It is to be found which of 9 crystals that contain selenium reaches an effective electron mass of 0.07 mₑ to within 0.01 mₑ. For this, OFR2 calculations in VASP 6.6.1 are run on one candidate at a time.

The following table lists the minimum direct gap of the candidates, taken from earlier calculations.

```
candidate,minimum direct gap (eV)
GaCd2AgSe4 (I-42m),0.586
MgPb2SeS2 (P-3m1),0.975
HgPb2SeS2 (P-3m1),0.773
AlCd2AgSe4 (I-42m),0.981
MgCd2HgSe4 (I-42m),0.862
Mg2Zn2CdSe5 (I-4m2),1.666
CdSe (zinc blende),0.748
CdPb2SeS2 (P-3m1),0.892
Sr2CaSe3 (P-3m1),2.962
```

In choosing candidates, use is made of earlier results for crystals that contain selenium, in which a larger effective electron mass was mostly found where the minimum direct gap was larger.

A first calculation was made for Sr2CaSe3, giving 0.39 mₑ. That is too high, so the next candidate should have a smaller minimum direct gap: MgCd2HgSe4, with a minimum direct gap of 0.862 eV. It gives 0.09 mₑ. According to a straight line through the last two results, a minimum direct gap of about 0.722 eV is needed. The nearest remaining candidate, CdSe (0.748 eV), gave 0.07 mₑ. Since this crystal meets the target, it is taken as the result of the search, which required three runs.